### Finding the biaxial strain in the (001) plane that gives AlGaO3 (Cm) a target minimum direct gap

Calculations with vdW-DF-C09 in SIESTA are used to find out at which biaxial strain in the (001) plane the minimum direct gap of AlGaO3 (Cm) equals 3.06 eV, to within 0.02 eV. The calculations start from structures that were relaxed earlier with PBE. Calculations are possible at -1.6, -0.8, 0, +0.8 and +1.6 %. Settings in between these values are not covered.

The starting point is 0 %, and the result there is 2.97 eV.

That is lower than needed. To find out which way to go, a second run is made at +0.8 %, with the result 2.85 eV.

A straight line through the last two runs reaches the target at about −0.60 %. The nearest available setting is −0.8 %, which gives 3.07 eV.

That is close enough to the target of 3.06 eV, and the search stops after three runs.